Aim: to find the biaxial strain in the (001) plane at which the mean nearest-neighbour distance of BaSrZr2O6 (P4/mmm) reaches 2.2868 Å, within 0.0010 Å. Method: PET-OMat-S+D3(BJ) calculations in UPET 0.3.1. Only the settings 0, +1.2, +2.4 and +3.6 % are available for the calculations.

Run 1, at 0 %, gives 2.2614 Å. At this stage the result is too low, and stretching a crystal usually moves its atoms apart. Setting +1.2 % is therefore run next. It gives 2.2703 Å. Estimate (straight line through the last two runs): about +3.4 %. Next run at +3.6 %, nearest available. Result: 2.2862 Å. The value is within the tolerance, which ends the search after three runs.